# The mean nearest-neighbour distance of Cu3TeS3Cl (R3m) as a function of biaxial strain in the (0001) plane

In this example, runs with PET-OMAD-S in UPET 0.3.1 are made at different settings of biaxial strain in the (0001) plane until the mean nearest-neighbour distance of Cu3TeS3Cl (R3m) lies within 0.0010 Å of 2.2947 Å. Calculations are available only at the following settings: 0, +1, +2 and +3 %.

The first run, at 0 %, gives 2.2915 Å. The current value is too low, and stretching a crystal usually moves its atoms apart. Accordingly, +1 % is chosen next. It gives 2.2968 Å. The search ends without a match. Between the neighbouring settings 0 % and +1 % the result passes the target of 2.2947 Å, yet both results lie outside the tolerance. +1 % comes closest, at 2.2968 Å. Linear interpolation puts the target at about +0.6 %.